Using PBE in CP2K, I searched for the thickness of a film with (100) faces at which GeO2 (rutile) has an ionisation energy of 8.268 eV, to within 0.020 eV. The available runs cover 4.4, 6.6, 8.9 and 11.1 Å and nothing in between.

The first run, at 4.4 Å, gives 8.529 eV. My first run used a setting at one end of the available range, and the value came out too high. That left only the settings on one side. I ran 6.6 Å next, and it gave 8.372 eV. The value moved toward the target but not enough, so I try 11.1 Å, further along. It gives 8.219 eV. The target sits between the values at 6.6 Å and 11.1 Å. At 8.9 Å, in between, I get 8.281 eV. This result meets the target within the tolerance, and four runs were enough.